The task is to pick out, from 13 tin vacancies, a crystal whose defect formation energy is 2.826 eV within 0.100 eV. Each candidate is calculated in turn with PBE+D3(BJ), using the unnamed plane-wave code.

We already have the maximum shift of a host atom of each candidate from earlier calculations. I have listed them here:

```
candidate,crystal structure,defect,max. shift of a host atom (Å)
Zr2Sn2Se5S3,Cm,"Sn vacancy (next to 1 S and 5 Se), cell of 23 atoms",1.103
Sn2SeS3,Cm,"Sn vacancy (next to 5 S and 1 Se), +0.75% biaxial strain in the (100) plane, cell of 35 atoms",1.125
SnPbO3,Cmcm,"Sn vacancy, cell of 29 atoms",1.227
PtSnTe4,P2/m,"Sn vacancy, cell of 23 atoms",0.232
TiSn3Se4S4,P3m1,"Sn vacancy (site 1 of 3), cell of 47 atoms",1.074
SnO,P4/nmm,"Sn vacancy, −0.75% biaxial strain in the (001) plane, cell of 31 atoms",0.182
MgSn5O6,Cm,"Sn vacancy (site 5 of 5), cell of 35 atoms",0.307
HfSnSe2S2,P3m1,"Sn vacancy, cell of 23 atoms",1.727
SnPb2I6,P-3m1,"Sn vacancy, cell of 35 atoms",0.164
Sn2TeSeS2,P3m1,"Sn vacancy (site 4 of 4), cell of 35 atoms",1.156
ZnSn3O4,Pmm2,"Sn vacancy (site 1 of 2), cell of 31 atoms",0.795
PtSnS4,P2/m,"Sn vacancy, cell of 23 atoms",0.570
CuSn3O4,Pmm2,"Sn vacancy (site 2 of 2), cell of 31 atoms",0.207
```

Among tin vacancies, a larger maximum shift of a host atom has mostly gone with a higher defect formation energy in earlier results. That helped decide which candidate to try.

First came the Sn vacancy in Zr2Sn2Se5S3. Its defect formation energy came out at 3.727 eV. The value is too high, so the next choice was the Sn vacancy in ZnSn3O4, whose maximum shift of a host atom is smaller at 0.795 Å. It came out at 2.226 eV. From the two latest results, a straight line suggests a maximum shift of a host atom of roughly 0.918 Å. Among the remaining candidates, the Sn vacancy in TiSn3Se4S4 is closest with 1.074 Å. Its result was 2.780 eV. Since that is close enough to 2.826 eV, this crystal is the one the search was meant to find, and the search ends after three runs.